The question is which of 14 crystals of two elements has a minimum direct gap of 7.95 eV, within 0.30 eV. The minimum direct gap is calculated with GLLB-SC in GPAW, one candidate at a time. Before these calculations, the structures had been relaxed with a different method, PBEsol. The mean atomic mass of each candidate, known in advance, is listed here.

| candidate | structure | mean atomic mass (u) |
|---|---|---|
| SnF2 | P4_12_12 | 52.24 |
| AlN | rock salt | 20.49 |
| BN | zinc blende | 12.41 |
| Si5Ge | P3m1 | 35.51 |
| Li2O | antifluorite | 9.96 |
| CaC2 | I4/mmm | 21.37 |
| HgTe | P3_121 | 164.09 |
| Si5Ge7 | Cm | 54.07 |
| MgCl2 | rutile | 31.74 |
| K3As | Fm-3m | 48.05 |
| Si7Ge3 | Imm2 | 41.45 |
| GeO2 | I-42d | 34.88 |
| PbF2 | fluorite | 81.73 |
| RbCl | CsCl type | 60.46 |

Looking at earlier results for crystals of two elements, the ones with a higher mean atomic mass mostly show a smaller minimum direct gap, so the mean atomic mass serves as a guide in the choice. The calculation for Si5Ge7, the first candidate, gives 1.09 eV. We are below the target, so I chose Li2O, which has a lower mean atomic mass (9.96 u). The calculation gives 9.19 eV. Drawing a straight line through the last two points, the target sits near a mean atomic mass of 16.71 u. The closest remaining crystal is AlN, at 20.49 u, which gives 7.87 eV. So this crystal is the one, found after three runs.